Identifying a crystal with a specified formation energy among crystals of space group P4/mmm that contain molybdenum

This section searches 13 crystals of space group P4/mmm that contain molybdenum for a formation energy of -0.226 eV/atom, with a tolerance of 0.030 eV/atom. The formation energy of each candidate is computed in turn with GPAW at the LDA level. For each candidate, the mean nearest-neighbour distance is already known from earlier calculations and is shown in the table.

```
candidate  mean nearest-neighbour distance (Å)
VW2MoSi8                                 2.547
Ta2VMoSi8                                2.573
TaMoCN                                   2.142
Cu2RuMo                                  2.531
Nb2RuMo                                  2.715
TiMoCN                                   2.115
V3Mo                                     2.574
TaMoN2                                   2.147
Ti2VMoSi8                                2.564
Nb2VMoSi8                                2.578
NbMo3                                    2.717
TaMo2                                    2.717
WMoSi4                                   2.575
```

For crystals of space group P4/mmm that contain molybdenum, earlier results indicate that the formation energy is mostly higher when the mean nearest-neighbour distance is larger. This rule guided the next choice. The first calculation is for Nb2VMoSi8 and gives -0.527 eV/atom. Too low a value calls for a larger mean nearest-neighbour distance. The next candidate, TaMo2 with 2.717 Å, gives -0.156 eV/atom. A straight line through the last two results puts the target at a mean nearest-neighbour distance of about 2.691 Å. Of the crystals left, Nb2RuMo comes nearest, at 2.715 Å, and gives -0.216 eV/atom. Since the result agrees with -0.226 eV/atom, this crystal is the one that was looked for.